## Searching crystals of space group P3m1 for a wanted density

Of 16 crystals of space group P3m1, I want the one whose density is 9.9 g/cm³, within 0.2 g/cm³. Calculations with PBE+D3(BJ) in GPAW are done for one candidate at a time. Here is the mean atomic mass of each candidate, known beforehand.

```
candidate    mean atomic mass (u)
Ga4Au4Se5S3                    97
TiSn2Se3S3                     69
Ti2ReWS8                       60
CuAuIBr                       117
NbWTeSe3                      107
Ga7InS8                        54
ReSn3Se2S6                     74
ZrSn4Se2S8                     65
WSnSe2S2                       87
Bi7AsTe4                      171
ReWTeSe3                      122
Mo2TeSe3                       93
SnBiBr                        136
TiAlO3                         25
NbW3Se2S6                      83
CaZnAsI                        77
```

For crystals of space group P3m1, those whose mean atomic mass is higher have mostly had a density that is higher as well, according to earlier results. That guides which candidate comes next. Starting with Mo2TeSe3, the density is 7.4 g/cm³. That is too low, so the next candidate should have a higher mean atomic mass: ReWTeSe3, with 122 u. It gives 10.0 g/cm³. That matches the target of 9.9 g/cm³, and the search stops after two runs.